### A screen of crystals that contain zinc for a given effective hole mass

The question here is which of the 8 crystals that contain zinc comes to an effective hole mass of 0.5 mₑ, to within 0.1 mₑ. Calculations are done one candidate at a time, with mBJ in VASP 6.6.1. Before these calculations, all geometries had been optimised using PBE. For each candidate, the minimum direct gap is already known from earlier calculations and is given here.

\begin{tabular}{lr}
\hline
candidate & minimum direct gap (eV) \\
\hline
Mg3Zn4CdO8 (Pm) & 2.980 \\
Mg3Zn4CdSe8 (Pm) & 2.818 \\
Mg3Zn4CdTe8 (Pm) & 2.311 \\
Mg2Zn5O7 (R3m) & 2.879 \\
Mg3Zn4CdS8 (Pm) & 3.728 \\
ZnAg2O2 (P2\_1/c) & 0.551 \\
ZnHgTeSe (P3m1) & 0.662 \\
ZnCd3Te4 (P-43m) & 1.800 \\
\hline
\end{tabular}

Among crystals that contain zinc, a larger minimum direct gap has mostly gone with a larger effective hole mass in earlier results. The search used this as a guide.

A first calculation for ZnCd3Te4 returns 0.3 mₑ.

The value is below the target, so Mg3Zn4CdSe8 is chosen for its larger minimum direct gap of 2.818 eV. Its result is 0.6 mₑ.

This crystal is therefore the one sought, and the search ends here.